Here the task is to find, among 13 films with (100) faces that contain selenium, a crystal with a surface energy of 0.394 J/m², within 0.020 J/m². The surface energy is calculated in MACE with MACE-MPA-0, candidate by candidate.

For each candidate the mean nearest-neighbour distance is already known from earlier work of this kind and appears in the table that follows.

| candidate | crystal structure | film | mean nearest-neighbour distance (Å) |
|---|---|---|---|
| LaSbSe2O(100) | P4/nmm | 8.1 Å | 2.486 |
| ZnHgSe2(100) | Pna2_1 | 7.2 Å | 2.486 |
| PbSe2(100) | I4/mcm | 12.8 Å | 2.642 |
| NaCuSe(100) | P4/nmm | 10.1 Å | 2.611 |
| Ta2Se(100) | P4/nmm | 6.7 Å | 2.662 |
| Cd5SeS4(100) | Imm2 | 4.2 Å | 2.505 |
| Cd5TeSe4(100) | I-4m2 | 6.7 Å | 2.660 |
| FePdAs2Se2(100) | P2_1 | 11.7 Å | 2.392 |
| AlInAg2Se4(100) | I-4 | 15.0 Å | 2.480 |
| Sn4PbSe5(100) | I4/mmm | 4.2 Å | 2.798 |
| Cd2HgTe2Se(100) | I-4m2 | 9.2 Å | 2.738 |
| ZnCd2SeS2(100) | I-4m2 | 6.1 Å | 2.462 |
| Sc2GeTe3Se(100) | Imm2 | 8.7 Å | 2.721 |

Previous results for films with (100) faces that contain selenium show mean nearest-neighbour distance and surface energy mostly moving in opposite directions, those with a larger mean nearest-neighbour distance having a lower surface energy. This guides the selection.

For PbSe2(100), the first candidate, the calculated surface energy is 0.213 J/m². This is too low, so a crystal with a smaller mean nearest-neighbour distance comes next: NaCuSe(100), with a mean nearest-neighbour distance of 2.611 Å. It gives 0.381 J/m². This crystal meets the target, and the search ends after two runs.